## Finding the biaxial strain in the (0001) plane that gives NiS (NiAs type) a desired density

Calculations with PBE in the unnamed code are used to determine the biaxial strain in the (0001) plane at which NiS (NiAs type) reaches a density of 5.397 g/cm³, allowing a deviation of 0.010 g/cm³. Calculations are available only at 0, +1.2, +2.4 and +3.6 %, so the answer can be given only in terms of these settings.

The first run, at 0 %, gives 5.631 g/cm³. The value obtained so far is too high, and since stretching a crystal usually lowers its density, the next run was placed at +1.2 %, which gave 5.556 g/cm³. From a straight line through the last two results, the target should be reached at about +3.7 %, and the run at the nearest available setting, +3.6 %, yields 5.402 g/cm³. The result is thus within the tolerance, which concludes the search after three runs.